## Screening of crystals that contain lead for a target effective electron mass

To identify a crystal with an effective electron mass of 0.363 mₑ (tolerance 0.020 mₑ) among 11 crystals that contain lead, PW91 calculations were run in SIESTA 5.4.2 for one candidate at a time. Values of the band gap from earlier calculations are given for all candidates in the table that follows.

```
candidate      structure  band gap (eV)
Cu2PbO2             C2/c          0.556
Ba2GePbF12          C2/m          2.586
SrTi2PbO6          Fm-3m          1.869
BaPbSO5               Cm          3.206
Pb6SeS5            P-6m2          1.364
Cs3Cd2PbF9         P-3m1          3.283
YTaPb2O6            Amm2          2.747
BaPb3S2O10            Cm          3.274
Cs2SnPbBr3Cl3         Pm          1.331
ZrAl2PbO6         P4/mmm          1.862
Ba2HfPbO6          Fm-3m          1.583
```

For crystals that contain lead, previous results indicated that a larger band gap was mostly accompanied by a larger effective electron mass. This trend was used to choose the next candidate.

1. The initial candidate, Cs2SnPbBr3Cl3, gave an effective electron mass of 0.213 mₑ.
2. As the last result was too low, the search moved to a larger band gap and took ZrAl2PbO6 (1.862 eV), giving 0.706 mₑ.
3. From the last two results, a straight line indicated a band gap of about 1.493 eV. Of the crystals not yet calculated, Ba2HfPbO6 (1.583 eV) was closest and gave 0.278 mₑ.

The search ended without a match. From the results obtained and the rule that guided the search, the band gap of the wanted crystal was expected to lie between 1.583 eV and 1.862 eV, but none of the untried candidates fell in that range. The closest result was that of Ba2HfPbO6, at 0.278 mₑ.